Picking a crystal by surface energy among films with (10-10) faces that contain phosphorus

Among 12 films with (10-10) faces that contain phosphorus, I looked for one with a surface energy of 0.777 J/m², give or take 0.040 J/m². Each candidate was calculated separately with PBE in the unnamed code.

The table below lists the mean nearest-neighbour distance of each candidate, as known from earlier calculations.

```
candidate,crystal structure,film,mean nearest-neighbour distance (Å)
AlP(10-10),wurtzite,16.8 Å,2.353
In6Sb3AsP2(10-10),P31m,6.7 Å,2.650
Ga5InAs3P3(10-10),P31m,12.0 Å,2.407
In6SbAs2P3(10-10),P31m,13.0 Å,2.602
LiMgP(10-10),P-62m,11.3 Å,2.530
Al3In3Sb2AsP3(10-10),P31m,6.3 Å,2.498
GaP(10-10),wurtzite,13.5 Å,2.349
NiMoP2(10-10),P6_3/mmc,14.5 Å,2.324
AlGa2In3As3P3(10-10),P31m,12.3 Å,2.462
Al6As5P(10-10),P31m,18.1 Å,2.431
Ga6Sb3AsP2(10-10),P31m,12.5 Å,2.462
MoP(10-10),NiAs type,14.0 Å,2.411
```

Earlier results for films with (10-10) faces that contain phosphorus show that a larger mean nearest-neighbour distance mostly goes with a lower surface energy, so that's a useful guide for picking the next candidate.

1. Al6As5P(10-10) comes first, at 0.655 J/m².
2. That's too low, so next is a crystal with a smaller mean nearest-neighbour distance: Ga5InAs3P3(10-10), at 2.407 Å. It gives 0.479 J/m².
3. Ga5InAs3P3(10-10) went in the opposite direction to what the mean nearest-neighbour distance suggested, so the mean nearest-neighbour distance is only a rough guide. Since the result is below the target, I picked a crystal with a smaller mean nearest-neighbour distance, NiMoP2(10-10) with 2.324 Å, and got 1.619 J/m².
4. That's too high, so next is a crystal with a larger mean nearest-neighbour distance: AlP(10-10), at 2.353 Å. It gives 0.789 J/m².

It's within the tolerance, so this is the one. Total: four runs.